Calculations with PBEsol+D3(BJ) in GPAW 26.7.0 were performed for one candidate at a time, to identify which of 14 crystals of space group I-4 has a band gap of 0.837 eV within 0.200 eV. All crystal structures were relaxed beforehand with PBEsol.

The candidates and their known values of mean atomic mass are given in the table below.

```
candidate,mean atomic mass (u)
Cd2GeSnP4,68
GaAgHg2Te4,136
MgAg2SiTe4,97
Ga2CdS4,54
Li2GaInTe4,89
ZnCu2GeSe4,73
ZnGa2S4,48
LiSiBO4,16
Al2CdS4,42
GaCuHg2Te4,131
GeSnSe4,85
LiGeBO4,22
AlInHgTe4,122
MgZnSi2As4,56
```

Among crystals of space group I-4, a higher mean atomic mass has mostly gone with a smaller band gap in earlier results, and the selection was made accordingly.

1. The search starts with Ga2CdS4, which gives 2.197 eV.
2. To lower the result, a candidate with a higher mean atomic mass was selected: GeSnSe4, with 85 u. It gives 1.176 eV.
3. Linear estimate: a mean atomic mass of about 95 u. Nearest remaining candidate: MgAg2SiTe4, with 97 u. Result: 0.795 eV.

This crystal meets the criterion, and the search stops here.